The pressure is sought at which NiPtRu2 (P2/m) has a lattice parameter c of 4.5624 Å, with a tolerance of 0.0030 Å. Calculations with PET-OMAD-S in UPET 0.3.1 decide the question. Calculations are available only at the following settings: 0, 3, 6 and 12 GPa.

A first calculation at 0 GPa returns 4.5943 Å.

Present result: too high. Relevant relation: pressure usually shortens the lattice parameters. Next setting: 6 GPa. Result at 6 GPa: 4.5628 Å.

The deviation from 4.5624 Å is within the tolerance. The search is complete after two runs.